## Selecting from crystals of space group C2/m by density

We seek a crystal among 14 crystals of space group C2/m with a density of 8.40 g/cm³, within 0.20 g/cm³. The density is computed for one candidate at a time. The calculations use PBE in CP2K 2026.2.

The table below lists the known mean atomic mass of each candidate.

```
candidate  mean atomic mass (u)
Sr2TaGaO6                  52.2
CaZrPd4P4                  68.1
Ta2O5                      63.1
TaP2                       81.0
YSc2N3                     36.8
MgHf4Pt                   155.6
SnCO4                      32.5
Si2Sn                      58.3
Zr2Si3Pb                   79.0
W3Mo2Si10                  68.3
Al3Ag                      47.2
Nb2V4N3                    48.0
HfNb2C3                    66.7
Ir3MoO8                    66.7
```

Earlier results for crystals of space group C2/m show a pattern. Those with a higher mean atomic mass mostly have a higher density. This guides the choice. The first calculation is for Sr2TaGaO6. It yields 6.84 g/cm³. This is too low. So a crystal with a higher mean atomic mass comes next. That is W3Mo2Si10, with a mean atomic mass of 68.3 u. It gives 8.33 g/cm³. This crystal fits. The search is complete after two runs.